Which of 11 crystals that contain bismuth has a formation energy of −1.568 eV/atom, within 0.100 eV/atom? To find out, the formation energy is calculated with r2SCAN in VASP for one candidate at a time.

Earlier calculations give the mean nearest-neighbour distance of each candidate, as listed in the following table.

\begin{tabular}{lrr}
\hline
candidate & structure & mean nearest-neighbour distance (Å) \\
\hline
NaTi2BiO6 & P4mm & 1.9534 \\
Zn2BiBr & R-3m & 2.8706 \\
TaBiO4 & Cmmm & 2.0425 \\
PbBiSbTe4 & I-4m2 & 3.1052 \\
RuPb2BiO6 & Fm-3m & 2.1790 \\
AgHgBiS3 & Cc & 2.4783 \\
TaNb5Bi6 & Cm & 2.8736 \\
CuBiBr4 & R-3m & 2.5394 \\
BiP & WC type & 2.9360 \\
AlPb2BiO6 & Fm-3m & 2.1143 \\
Bi3SbTe5Se & Cm & 3.0189 \\
\hline
\end{tabular}

Within crystals that contain bismuth, earlier results show the formation energy mostly rising as the mean nearest-neighbour distance does, so that a larger mean nearest-neighbour distance points to a higher formation energy. This guides the selection.

1. For TaBiO4, the first candidate, the calculation gives −2.269 eV/atom.
2. Below the target as it is, this result calls for a crystal with a larger mean nearest-neighbour distance. The choice falls on AgHgBiS3, with 2.4783 Å, which gives −0.268 eV/atom.
3. The linear estimate from the last two results is a mean nearest-neighbour distance of about 2.1952 Å. Closest to this among those left is RuPb2BiO6 at 2.1790 Å, giving −1.121 eV/atom.
4. With the last value too high, AlPb2BiO6 is taken next, as its mean nearest-neighbour distance (2.1143 Å) is smaller. The calculation yields −1.596 eV/atom.

That matches the target of −1.568 eV/atom within the tolerance, so this is the crystal that was looked for.